**Locating a crystal of a given minimum direct gap among crystals of space group Pnma**

We ask which of 10 crystals of space group Pnma has a minimum direct gap of 3.50 eV, within 0.10 eV, and calculate the minimum direct gap one candidate at a time with PBE+D3(BJ) in CP2K 2026.2. The structures come from a prior relaxation with PBEsol. The table lists the mean atomic mass of each candidate, which is already known.

\begin{tabular}{lr}
\hline
candidate & mean atomic mass (u) \\
\hline
Na2HIO & 37.98 \\
CuSbS2 & 62.36 \\
MgSiO3 & 20.08 \\
Ag2HIO & 71.93 \\
Cu2HIO & 54.20 \\
CsCNO & 43.73 \\
CsCSN & 47.75 \\
Li2HIO & 31.56 \\
CsTeCN & 71.63 \\
CsSeCN & 59.47 \\
\hline
\end{tabular}

Earlier work on crystals of space group Pnma shows the minimum direct gap mostly falling as the mean atomic mass rises, so candidates with a higher mean atomic mass are expected to have a smaller minimum direct gap. The search starts with Cu2HIO and yields 0.54 eV. The value falls short, so we move to MgSiO3, with a lower mean atomic mass of 20.08 u. It returns 5.78 eV. A linear estimate from the last two results suggests a mean atomic mass of about 34.93 u. Among those left, Na2HIO is nearest, at 37.98 u. Its result is 3.46 eV. With this result the search finds its crystal and stops after three runs.